One of 10 crystals of space group P3m1 that contain phosphorus is to be identified whose minimum direct gap comes to 1.30 eV, within 0.06 eV. The candidates are calculated in turn with MS2 in GPAW. The crystal structures had previously been relaxed with PBEsol.

The mean atomic mass of each candidate is already known and is listed in the following table.

| candidate | mean atomic mass (u) |
|---|---|
| Ga6AsP5 | 54.0 |
| Ga3AsP2 | 57.7 |
| AlGa2InP4 | 50.6 |
| Al3AsP2 | 36.3 |
| B3AsP2 | 28.2 |
| In3AsP2 | 80.2 |
| GaAlP2 | 39.7 |
| Al2BP3 | 26.3 |
| Al3SbAsP | 51.4 |
| Ga3As2P | 65.0 |

Among crystals of space group P3m1 that contain phosphorus, a higher mean atomic mass has mostly gone with a smaller minimum direct gap in earlier results, and the choice is made accordingly. The search begins with Al2BP3. Its minimum direct gap is 1.87 eV. The value lies above the target. Choosing a higher mean atomic mass, the next candidate is GaAlP2 at 39.7 u, giving 2.18 eV. Contrary to expectation, the calculation for GaAlP2 moves the result away from the target. The mean atomic mass is therefore not decisive by itself. The search is continued. Being above the target, the result points to a crystal with a higher mean atomic mass. For Ga3AsP2, with 57.7 u, the calculation gives 1.78 eV. Joining the two most recent results by a straight line indicates a mean atomic mass of about 79.3 u. Among those left, In3AsP2 (80.2 u) lies nearest and gives 0.59 eV. A straight line through the last two results places the target at a mean atomic mass of about 66.8 u. Of the remaining candidates, Ga3As2P comes nearest (65.0 u), and it gives 1.33 eV. The crystal sought has thereby been found, after five runs in total.